Which of 14 crystals of space group P2_1 has a mean nearest-neighbour distance of 2.1076 Å, within 0.0400 Å? To answer this, the mean nearest-neighbour distance is calculated for one candidate at a time with SevenNet-0 in SevenNet.

The table below gives the known mean atomic mass of each candidate.

\begin{tabular}{lr}
\hline
candidate & mean atomic mass (u) \\
\hline
ZrTiO4 & 34 \\
ZrTiS4 & 45 \\
AlPO4 & 20 \\
La2YAlO6 & 49 \\
TiNbO4 & 34 \\
NiRuGe2 & 76 \\
ZrHfO4 & 56 \\
ZrHfSn2O8 & 53 \\
Co2SiGe & 55 \\
TiSiO4 & 23 \\
Al2CuPt & 78 \\
ZrTiSe4 & 76 \\
Cu5Au5Sn2 & 128 \\
Mn2AlSb & 65 \\
\hline
\end{tabular}

Earlier results for crystals of space group P2_1 show that those with a higher mean atomic mass mostly have a larger mean nearest-neighbour distance. This trend, which holds for crystals of space group P2_1, guides the choice of candidates. For La2YAlO6, the first candidate, the mean nearest-neighbour distance comes out at 2.0331 Å. The result is below the target, which points to a crystal with a higher mean atomic mass. Co2SiGe, whose mean atomic mass is 55 u, gives 2.3407 Å. The result is above the target, which points to a crystal with a lower mean atomic mass. ZrHfSn2O8, whose mean atomic mass is 53 u, gives 2.0936 Å. This is the crystal sought, as its value is close enough to 2.1076 Å.